Exercise: at which biaxial strain in the (001) plane does the density of AlGa3AsP3 (Cm) reach 3.975 g/cm³, within 0.010 g/cm³? We answer this with PBE calculations in VASP 6.6.1. Consider only -1.5, 0, +1.5 and +3 %, since runs at any other setting are not possible here.

Start with 0 %. The result is 3.897 g/cm³. The value so far is too low. Since stretching a crystal usually lowers its density, the next setting is -1.5 %. It gives 3.974 g/cm³. Since this agrees with the target 3.975 g/cm³ within the tolerance, the search stops here.